The aim is to find the biaxial strain in the (001) plane that brings the mean nearest-neighbour distance of Co3PtSi3Ge (Pm) to 2.3195 Å, to within 0.0009 Å. Calculations use MACE-MPA-0 in MACE. Only the settings -1.2, 0, +1.2 and +2.4 % are available for runs.

At -1.2 %, the first result is 2.3077 Å. The value so far is too low. Since stretching a crystal usually moves its atoms apart, the next run uses 0 %, which gives 2.3134 Å. A straight line through the last two runs reaches the target at about +1.3 %. The nearest available setting is +1.2 %, which gives 2.3194 Å. That is close enough to the target of 2.3195 Å, and the search stops here.